Which strain along [100] under uniaxial stress brings the volume per atom of Sr4In2PN (Amm2) to a set value?

We look for the strain along [100] under uniaxial stress that brings the volume per atom of Sr4In2PN (Amm2) to 30.43 Å³, with a tolerance of 0.02 Å³. Each run uses PBE in the unnamed plane-wave code. For this task, you pick your runs from -2, -1, 0, +1 and +2 % and from nothing else.

At 0 %, the first calculation yields 30.53 Å³. So far the result is too high. We know that stretching a crystal usually gives it more volume. This tells us which side to search, and the next run uses -2 %, which gives 30.34 Å³.

A straight line through the last two runs reaches the target at about -1.1 %. The nearest available setting is -1 %, which gives 30.43 Å³. With this result the search is complete.